### Determination of the share of As replaced by N at which AlAs (zinc blende) attains a specified lattice parameter a

The task is to find the share of As replaced by N at which AlAs (zinc blende) has a lattice parameter a of 5.663 Å, to within 0.070 Å. The answer is sought through PBEsol calculations in VASP 6.6.1. Calculations are available at the following settings only: 0, 25, 50, 75 and 100 %.

A first run at 50 % gives 4.997 Å. The result lies below the target. To learn which way to go, a second calculation is made at 75 %, giving 4.706 Å. The previous step led away from the target. Reversing direction, a run at 0 % yields 5.682 Å. The result meets the target within the tolerance, and the search stops here, after three runs.